This search finds the biaxial strain in the (10-10) plane that gives GaInSb2 (P3m1) a volume per atom of 31.028 Å³, within 0.070 Å³. Each run is a PBEsol calculation in VASP 6.6.1. No setting other than -3.6, -2.4, -1.2 and 0 % can be run.

The first run, at 0 %, gives 31.569 Å³. So far the result is too high. Because stretching a crystal usually gives it more volume, the search moves to −2.4 %. The result there is 30.644 Å³. By a linear estimate the target lies at about −1.4 %. The run at −1.2 %, the nearest setting, gives 31.071 Å³. The result lies close enough to 31.028 Å³, within the tolerance, and the search is complete.